## Finding the share of N replaced by C that gives Al5GaN6 (Cm) a chosen distance to the site's neighbours

The task is to find the share of N replaced by C at which the distance to the site's neighbours of Al5GaN6 (Cm) reaches 1.9116 Å, within 0.0006 Å. Calculations with MACE-MPA-0 in MACE 0.3.16 answer it. Settings are fixed in advance. They are 0, 5.56, 8.33 and 16.67 %, and runs are possible at these only.

The opening run uses 8.33 %. It yields 1.9130 Å. That is too high. The direction is not yet known. A second run goes at 0 %. It gives 1.9065 Å. The last two runs define a straight line. It meets the target near 6.5 %. The run is made at 5.56 %, the nearest setting, and gives 1.9114 Å. This lies within the tolerance. The search took three runs.